Which of 10 crystals that contain aluminium has a formation energy of −0.4604 eV/atom, within 0.0200 eV/atom? We calculate the formation energy with LDA+SOC in the unnamed plane-wave code, one candidate at a time. Here are the values of mean nearest-neighbour distance for the candidates, known from earlier calculations.

\begin{tabular}{lrr}
\hline
candidate & structure & mean nearest-neighbour distance (Å) \\
\hline
AlPt3 & I4/mcm & 2.6082 \\
AlPd3 & I4/mcm & 2.5278 \\
AlCu3 & Cu3Au type & 2.5381 \\
Al2SeS & P-6m2 & 2.3636 \\
Al4SbAs3 & P-43m & 2.4757 \\
ThAl2 & P6/mmm & 2.7578 \\
Al2TeSe & P-6m2 & 2.5304 \\
Al2AsP & P3m1 & 2.3773 \\
Zn3Al & Cu3Au type & 2.7163 \\
Al4TeSe2S & P3m1 & 2.4539 \\
\hline
\end{tabular}

Earlier results show that, for crystals that contain aluminium, the formation energy is mostly higher where the mean nearest-neighbour distance is larger. This is the rule we use to pick candidates.

The search opens with Al2AsP, whose calculated formation energy is −0.5278 eV/atom. Too low. The next candidate should have a larger mean nearest-neighbour distance, so we pick Al4TeSe2S, with 2.4539 Å, and get −0.6185 eV/atom. Al4TeSe2S did not behave as the rule of thumb suggested: its result moved away from the target. So the mean nearest-neighbour distance is not the whole story, and we keep searching. We are too low, which points to a crystal with a larger mean nearest-neighbour distance. With 2.5304 Å, Al2TeSe fits, and it gives −0.4686 eV/atom. That makes this crystal the one we wanted, and the search is done.